Finding the biaxial strain in the (001) plane that gives CoNi3Si8 (Pmmm) the wanted strain normal to the plane

At what biaxial strain in the (001) plane does CoNi3Si8 (Pmmm) reach a strain normal to the plane of -1.6 %, within 0.2 %? To find out, I run calculations with PET-OMat-S in UPET. The calculations can be set up at -1.5, -0.75, +0.75 and +1.5 %, and at no other settings.

At +0.75 % the result is -0.8 %. So far the result is too high. It is known that a crystal that is stretched in a plane usually gets thinner across it. That points to +1.5 % as the next setting, and it gives -1.5 %. This lies within the tolerance of the target, so the search ends here.